### Mg3ZnSi2O8 (R-3m): adjusting biaxial strain in the (0001) plane to reach a target minimum direct gap

We look for the biaxial strain in the (0001) plane that brings the minimum direct gap of Mg3ZnSi2O8 (R-3m) to 3.21 eV, within 0.02 eV, calculating each setting with PBE in VASP 6.6.1. The settings available for the runs are 0, +0.8, +1.6 and +2.4 %, and no others.

At +2.4 %, the first result is 3.05 eV.

The value from the first run, made at the extreme setting, is too low. With only one direction left, we take +1.6 % next. The result is 3.21 eV.

That result is close enough to the target of 3.21 eV, and we stop after two runs.